### Searching crystals that contain aluminium for a target Fermi velocity

Among 12 crystals that contain aluminium, we search for one with a Fermi velocity of 4.78 ×10⁵ m/s within 0.40 ×10⁵ m/s. Candidates are computed one by one using PW91 in GPAW 26.7.0. As a starting point, the table below gives the volume per atom of each candidate from earlier calculations.

```
candidate             volume per atom (Å³)
AlCd (R-3m)                           20.1
Al2Ga (CdI2 type)                     17.3
Al2Cu (antifluorite)                  16.2
AlCu (P4/mmm)                         13.6
Al2Si (CdI2 type)                     15.8
Al2CoRu (Heusler)                     12.7
Al2PtRh (P4/mmm)                      14.2
LiAl3 (Cu3Au type)                    16.4
VAl3 (I4/mmm)                         14.8
AlAu2Sn (P-6m2)                       21.3
Al2FeCo (Heusler)                     11.7
LiAl2Co (Heusler)                     12.7
```

Among crystals that contain aluminium, a larger volume per atom has mostly gone with a higher Fermi velocity in earlier results. The choice of candidates follows this trend.

1. We begin with Al2FeCo, obtaining 3.14 ×10⁵ m/s.
2. A larger volume per atom is needed, and Al2CoRu (12.7 Å³) is calculated next, returning 4.71 ×10⁵ m/s.

This identifies the crystal sought, which concludes the search.